Among 11 films that contain phosphorus, we look for one with an ionisation energy of 5.533 eV, within 0.040 eV, calculating the ionisation energy with PBE in CP2K for one candidate at a time. All structures were taken from an earlier relaxation with PBEsol. For reference, the table below lists the band gap of each candidate, taken from earlier calculations.

\begin{tabular}{lrrr}
\hline
candidate & crystal structure & film & band gap (eV) \\
\hline
K4HgP2(11-20) & R-3m & 11.2 Å & 0.63 \\
Al3As2P(11-20) & P3m1 & 4.0 Å & 2.05 \\
GaAlP2(110) & I-42d & 9.6 Å & 0.99 \\
InBP2(11-20) & R3m & 3.6 Å & 1.23 \\
Al2GaAs2P(100) & Imm2 & 4.0 Å & 1.86 \\
Al2Ga3Sb4P(100) & Imm2 & 4.2 Å & 0.57 \\
B2PN(11-20) & R3m & 8.7 Å & 0.24 \\
Al2GaInP4(11-20) & R3m & 5.9 Å & 0.55 \\
Al3Ga2P4N(010) & Cm & 7.4 Å & 1.50 \\
Al5P3N2(110) & – & 10 Å, N at the surface & 0.22 \\
BP(10-10) & wurtzite & 8.3 Å & 0.71 \\
\hline
\end{tabular}

Among films that contain phosphorus, a larger band gap has mostly gone together with a higher ionisation energy in earlier results. This trend guides which candidate we try next.

The search starts with K4HgP2(11-20), which gives 2.673 eV.

The result falls short of the target, which points to a larger band gap. We therefore take Al2GaAs2P(100) (1.86 eV) and obtain 5.543 eV.

This is close enough to 5.533 eV to satisfy the tolerance, and we take this crystal as the result.